Finding a set band gap among crystals that contain bismuth

Search over 13 crystals that contain bismuth for a band gap of 0.56 eV, within 0.10 eV. Method: PBEsol+D3(BJ). Program: GPAW 26.7.0. One candidate per run. Geometries were not relaxed here. They were taken from a relaxation with PBEsol.

For every candidate, the mean atomic mass is already known. It is listed below.

| candidate | structure | mean atomic mass (u) |
|---|---|---|
| Cs3Bi2Cl9 | P321 | 81.1 |
| KBiF6 | P4_2/mcm | 45.3 |
| AlBiO4 | P3_221 | 50.0 |
| InBi | P4/nmm | 161.9 |
| Lu2BiP | R-3m | 147.5 |
| Bi2Sb2Te3Se3 | C2/m | 128.1 |
| AlHgBiTe4 | I-4 | 135.3 |
| AlGaIn2Bi2As2 | Pmm2 | 111.8 |
| CaMg2Bi2 | P-3m1 | 101.3 |
| BaSrBi3Sb3 | P-4m2 | 152.1 |
| Ag3BiO3 | R3c | 82.9 |
| BiSbTe2S | R3m | 123.6 |
| RbBiS2 | R-3m | 89.6 |

For crystals that contain bismuth, earlier results indicate that the band gap is mostly smaller where the mean atomic mass is higher. The search uses this to decide which candidate to try. The first candidate is RbBiS2. Its band gap is 1.28 eV. Too high, so the search moves to a higher mean atomic mass. AlGaIn2Bi2As2 has 111.8 u and gives 0.00 eV. Linear estimate: a mean atomic mass of about 102.1 u. Nearest remaining candidate: CaMg2Bi2, with 101.3 u. Result: 0.58 eV. Result: CaMg2Bi2, with 0.58 eV. This meets the target.